Tuning the volume per atom of AgCl (rock salt) by pressure

This section locates, by PBE+D3(BJ) calculations in SIESTA 5.4.2, the pressure for which the volume per atom of AgCl (rock salt) equals 19.3 Å³ within 0.1 Å³. Calculations are available only at 0, 2, 4 and 6 GPa.

Starting at 0 GPa, we obtain 21.1 Å³. The value so far is too high. Since pressure lowers the volume per atom, the next run used 2 GPa, which gave 20.4 Å³. Drawing a straight line through the last two results gives about 5.1 GPa for the target. At 6 GPa, the nearest setting available, the result is 19.2 Å³. The result meets the target of 19.3 Å³ within the tolerance, ending the search after three runs.